### Strain along [001] under uniaxial stress as a handle on the uniaxial stress of LaTaO4 (P2/c)

We look for the strain along [001] under uniaxial stress at which LaTaO4 (P2/c) has a uniaxial stress of -1.935 GPa, within 0.200 GPa, using WC in SIESTA. Keep in mind that runs can be done only at -1, -0.5, +0.5 and +1 %.

We start at +0.5 % and obtain 0.905 GPa. Because more stretching needs more tensile stress, a value that is too high calls for -1 % next. This run gives -1.836 GPa. This is within the tolerance, so the search ends here.